## Setting the band gap of YAl2InN4 (P-42m) by varying the biaxial strain in the (110) plane

Which biaxial strain in the (110) plane gives YAl2InN4 (P-42m) a band gap of 2.32 eV, within 0.01 eV? We address this with HSE06@PBE calculations in GPAW. We used structures relaxed previously with PBE. Calculations are available only at 0, +0.5, +1 and +1.5 %.

At 0 %, the first calculation yields 2.38 eV. Starting from the end of the range gives a value that exceeds the target. All remaining settings lie on one side. The next choice is +0.5 %, giving 2.35 eV. A linear estimate places the target near +1.00 %. The closest available setting is +1 %. The run gives 2.32 eV. The target, 2.32 eV, is thus met within the tolerance. In total the search took three runs.